## Finding the right biaxial strain in the (0001) plane for a chosen minimum direct gap in AlGa7P8 (P3m1)

At which biaxial strain in the (0001) plane does the minimum direct gap of AlGa7P8 (P3m1) reach 1.595 eV, to within 0.030 eV? Calculations with PBEsol in Quantum ESPRESSO can answer that. Runs are possible at -3, -2, -1 and 0 %, and at no other settings.

The first run, at 0 %, gives 1.342 eV. A shortfall at the very edge of the range tells us where not to look. The search therefore continues on the one remaining side with -1 %, which returns 1.511 eV. The last step went the right way but not far enough, so the next run goes further, to -2 %. It gives 1.678 eV. Neither -2 % nor -1 % lands within the tolerance, although these neighbouring settings give results on either side of 1.595 eV. The nearer one is -2 %, with 1.678 eV. Interpolating in a straight line, the target would be reached at about -1.5 %.